This part of the data set asks at which strain along [001] under uniaxial stress the mean nearest-neighbour distance of MgTa2O6 (P4_2/mnm) reaches 2.008 Å, within 0.001 Å. The answer comes from calculations with SevenNet-0 in SevenNet. Within this data set, results can only be looked up at -1.6, -0.8, 0, +0.8 and +1.6 %.

At -1.6 %, the first calculation gives 2.001 Å. Because stretching a crystal usually moves its atoms apart, a value that is too low tells us which side to search next. The next setting is -0.8 %, with a result of 2.004 Å. From a straight line through the last two points, the target lies at about +0.27 %. The run at 0 %, which is closest to that, gives 2.007 Å. This is within the tolerance, and the search ends after three runs.